One candidate at a time, PET-OMat-S runs in UPET look for a crystal among 14 crystals that contain sulfur with a density of 6.884 g/cm³, within 0.200 g/cm³. Below, the mean atomic mass of each candidate, known in advance.

```
candidate   structure  mean atomic mass (u)
BaRu2Sb2S      P4/mmm                   103
RbYS2            R-3m                    60
Y2MgGeS6        P-6m2                    47
Pb6Te3SeS2       Pmmm                   147
Nb2GeS           Imm2                    73
MgZn2CdS4        P3m1                    49
SiSn3S8            C2                    53
ScGeSbS4         Cmme                    53
Ta2SiS           Amm2                   106
RuGeS          Pmn2_1                    69
Hg5SeS4            Cm                   121
ZnPb3S4          R-3m                   102
PtGeTeS           R3m                   107
K2SnBiAsS6         P3                    61
```

For crystals that contain sulfur, earlier results suggest that the density is mostly higher where the mean atomic mass is higher, so the choice follows the mean atomic mass. The first candidate, ScGeSbS4, gives 3.925 g/cm³. To go up, the next choice is ZnPb3S4, whose mean atomic mass of 102 u is higher. It gives 7.000 g/cm³. This crystal fits the target, so the search stops here.